Adjustment of biaxial strain in the (001) plane to meet a mean nearest-neighbour distance specification for Ta3N5 (Cmcm)

Target: a mean nearest-neighbour distance of 1.9608 Å for Ta3N5 (Cmcm), within 0.0020 Å. The setting varied is biaxial strain in the (001) plane, and the mean nearest-neighbour distance is calculated with CHGNet 0.3.0+D3(BJ) using the chgnet package. Only the following settings can be checked: -3.6, -2.4, -1.2 and 0 %.

First, at −1.2 %: 1.9815 Å. So far the value is too high, and stretching a crystal usually moves its atoms apart. On that basis −2.4 % is next. Outcome: 1.9706 Å. The next setting comes from a straight line through the last two runs, which hits the target at roughly −3.5 %. Nearest available is −3.6 %, with 1.9620 Å. That is within tolerance of the target, so the search stops here.